For WMoS4 (P-6m2), the strain along [11-20] under uniaxial stress is to be found at which the minimum direct gap comes to 1.376 eV ± 0.007 eV. Each setting is calculated with rev-vdW-DF2 in VASP. The possible settings for a run are limited to 0, +1, +2 and +3 %, so the answer has to be found among these values.

A first calculation at +1 % returns 1.469 eV.
The value lies above the target, and a single point does not tell the direction, so we try +3 % next and obtain 1.377 eV.
The result lies close enough to the target of 1.376 eV, and the search stops after two runs.